Here's the question. At what biaxial strain in the (010) plane does the density of AlGaIn2O6 (Cm) reach 6.08 g/cm³, within 0.01 g/cm³? We answer it with r2SCAN calculations in VASP 6.6.1. We can't pick any setting we like. We can run at -0.5, 0, +0.5 and +1 %, and only there.

Start with 0 %. It comes out at 6.03 g/cm³. So far the value is too low. We know that stretching a crystal usually lowers its density. So the next setting is −0.5 %. It gives 6.07 g/cm³. That is within the tolerance. We stop here.